Tuning the volume per atom of MoS2 (P6_3/mmc) by biaxial strain in the (0001) plane

At which biaxial strain in the (0001) plane the volume per atom of MoS2 (P6_3/mmc) reaches 18.4 Å³, within 0.1 Å³, is determined below by a series of r2SCAN+D3(BJ) calculations in the unnamed code. The available runs are restricted to the settings -1.6, -0.8, 0, +0.8 and +1.6 %.

The initial run is made at +0.8 % and gives 18.1 Å³. It is known that stretching a crystal usually gives it more volume. With the present value too low, the appropriate next setting is +1.6 %, and it gives 18.4 Å³. With this result the target of 18.4 Å³ is met within the tolerance, and the search ends.